Which of 14 crystals of three elements has a bulk modulus of 43.2 GPa, within 6.0 GPa? Runs with PET-MAD-S 1.6 in UPET 0.3.1 test one candidate at a time.

The mean nearest-neighbour distance of every candidate is known from earlier calculations:

| candidate | mean nearest-neighbour distance (Å) |
|---|---|
| SiGe4Pb3 (P-43m) | 2.5657 |
| ZnRuP2 (R3m) | 2.2618 |
| GePb5C4 (Imm2) | 2.3584 |
| Ta2Nb3N5 (P-6m2) | 2.2230 |
| La4Bi3Sb (Pm-3m) | 3.3144 |
| CdSiAs2 (P3m1) | 2.4066 |
| Be6TeS5 (Cm) | 2.1277 |
| CuSiP2 (I-42d) | 2.2534 |
| Pt4Bi7Sb (R3) | 2.7650 |
| BaHfZn2 (P4/mmm) | 2.9632 |
| BaSrF4 (P4/mmm) | 2.5607 |
| Zr4CN3 (Pm-3m) | 2.3128 |
| MgTiB4 (P6/mmm) | 1.9777 |
| In2AsP (Pm) | 2.5786 |

The choice uses a trend seen before in crystals of three elements. Crystals of this kind with a larger mean nearest-neighbour distance mostly have a lower bulk modulus. Run 1 is for CuSiP2. It gives 93.0 GPa. The last result is too high, so the search moves to a larger mean nearest-neighbour distance. BaSrF4 (2.5607 Å) gives 65.7 GPa. A straight line through the last two results puts the target at a mean nearest-neighbour distance of about 2.8140 Å. Of the candidates left, Pt4Bi7Sb comes nearest with 2.7650 Å, and it gives 91.5 GPa. Pt4Bi7Sb moved the value away from the target, against the rule of thumb. The mean nearest-neighbour distance alone does not decide the result. The search continues. Since the result is above the target, BaHfZn2 is chosen next for its larger mean nearest-neighbour distance of 2.9632 Å. Its result is 55.5 GPa. Too high. So the next candidate has a larger mean nearest-neighbour distance. This is La4Bi3Sb, at 3.3144 Å. Result: 40.4 GPa. The result is within the tolerance. This crystal is the answer. The search took five runs.